I wanted to find the volume per atom at which InP (zinc blende) has a pressure of 2 GPa (tolerance 1 GPa), so I ran VASP with RPBE+D4 at several settings. Of all the settings, only 23.657, 24.663, 26.173 and 26.677 Å³ are open to me for runs.

Starting at 26.173 Å³, I got a value of -2 GPa.

The value so far was too low. Since a smaller volume means a higher pressure, I knew which side to go to, and the next run at 24.663 Å³ gave 2 GPa.

This is close enough to 2 GPa, and the search ended with that run.